## Tuning the strain normal to the plane of W2TeO9 (P4/mmm) by biaxial strain in the (001) plane

At which biaxial strain in the (001) plane does W2TeO9 (P4/mmm) have a strain normal to the plane of 0.210 %? Tolerance 0.030 %. Runs use r2SCAN in VASP. The available settings are -2, -1, +1 and +2 %. Nothing in between can be run.

At -1 % the value is 0.125 %.

The result is too low. From physics, a crystal that is stretched in a plane usually gets thinner across it. So the search goes to -2 %. It gives 0.261 %.

No setting meets the target. The target of 0.210 % lies between the results for -2 % and -1 %. Neither result is within the tolerance. The closest is -2 %, with 0.261 %. A straight line between the two results reaches 0.210 % at about -1.6 %.